Target: a mean nearest-neighbour distance of 2.731 Å for AgW3 (Cmmm), within 0.001 Å. The pressure is varied, and each run is calculated with EAM in LAMMPS. Only the settings 0, 1.5, 3 and 4.5 GPa are accessible to the calculations.

The first run, at 1.5 GPa, gives 2.728 Å.

Because pressure usually brings the atoms closer together, a value that is too low points to the next setting, 0 GPa. It gives 2.732 Å.

At 0 GPa, with 2.732 Å, the target is met. In total, two runs were needed.